The aim is to find the pressure that brings the mean nearest-neighbour distance of Sn2SeS3 (P3m1) to 2.6164 Å, within 0.0010 Å. This is done by a sequence of calculations with rev-vdW-DF2 in Quantum ESPRESSO. The settings open to calculation are restricted to 0, 1, 2 and 4 GPa.

A value of 2.6300 Å results from the first run, at 0 GPa.

The value obtained so far is too high. Since pressure usually brings the atoms closer together, the next run is made at 1 GPa, which gives 2.6231 Å.

A straight line through the last two runs reaches the target at about 2.0 GPa. The nearest available setting is 2 GPa, which gives 2.6165 Å.

The search therefore ends at 2 GPa, whose value of 2.6165 Å satisfies the target of 2.6164 Å.

A summary of every run described so far is provided below, with the runs listed in the order in which they were made.

| pressure (GPa) | mean nearest-neighbour distance (Å) |
|---|---|
| 0 | 2.6300 |
| 1 | 2.6231 |
| 2 | 2.6165 |